The question is which of 12 crystals that contain zinc reaches a formation energy of -2.915 eV/atom, with a tolerance of 0.100 eV/atom. PBEsol calculations in VASP test one candidate at a time.

Known for all candidates is the mean atomic mass, listed here:

| candidate | structure | mean atomic mass (u) |
|---|---|---|
| ZnNiTe2 | P-3m1 | 94.8 |
| ZnBePb2As4 | Ama2 | 98.6 |
| ZnBe2N2 | P-3m1 | 22.3 |
| Zn3Te2S | Cmc2_1 | 80.6 |
| ZnCd2Se3 | Cc | 87.9 |
| Zn3Hg3Se5S | P3m1 | 102.1 |
| ZnSnO3 | R-3 | 46.4 |
| Zn2GaIn3Te8 | C2 | 111.8 |
| MgScZnAl3O8 | R3m | 24.5 |
| Zn2HgSe3 | Imm2 | 94.7 |
| Zn2CdHg5Se4S4 | Amm2 | 105.6 |
| TiZnF6 | R-3 | 28.4 |

The choice rests on earlier results for crystals that contain zinc, in which a higher mean atomic mass mostly comes with a higher formation energy.

The first candidate is Zn2GaIn3Te8, and its formation energy comes out as -0.317 eV/atom.

That is too high, so a crystal with a lower mean atomic mass comes next: TiZnF6, with 28.4 u. It gives -3.012 eV/atom.

Its result matches the target of -2.915 eV/atom within the tolerance, and the search stops after two runs.